The question addressed is which of 11 crystals that contain molybdenum has a formation energy of -0.61 eV/atom, within 0.03 eV/atom. The formation energy is calculated one candidate at a time with rVV10 in the unnamed code. For each candidate, the volume per atom has been determined in earlier calculations. These values are collected in the table below.

```
candidate            volume per atom (Å³)
WMo3Te8 (Imm2)                       26.6
Mo4Te5S3 (P3m1)                      23.2
MoS2 (P6_3/mmc)                      18.5
WMo3Se8 (Imm2)                       21.3
WMoTe3S (C2/m)                       24.5
MoTe2 (P6_3/mmc)                     26.6
Mo4Te3Se4S (Pm)                      23.0
MoSe2 (P6_3/mmc)                     21.3
NbMo2Sn2S10 (P-3m1)                  20.8
WMo3Se6S2 (P3m1)                     20.6
Mo2SeS3 (Pm)                         19.2
```

In choosing candidates, use is made of earlier results for crystals that contain molybdenum, in which a higher formation energy was mostly found where the volume per atom was larger. A first calculation was made for WMo3Se8, giving -0.56 eV/atom. The last result lies above the target, which points to a crystal with a smaller volume per atom. NbMo2Sn2S10, at 20.8 Å³, produces -0.64 eV/atom. This crystal is therefore taken to be the one sought, and the search is concluded after two runs.